### Dependence of the lattice parameter c of BaCl2 (P-62m) on share of Ba replaced by Sr

The share of Ba replaced by Sr at which BaCl2 (P-62m) has a lattice parameter c of 4.4213 Å (tolerance 0.0080 Å) is determined from a series of PBEsol calculations with VASP. Calculations are available only at 0, 33.3, 66.7 and 100 %.

At 66.7 %, the calculation yields 4.4017 Å. Too low, and with a single point the direction is undetermined. A second run at 100 % yields 4.3800 Å. By a linear estimate from the two latest runs, the target lies at about 37 %. The run is made at 33.3 %, the nearest possible setting, and gives 4.4226 Å. The deviation from the target 4.4213 Å is within the tolerance, so the search stops here.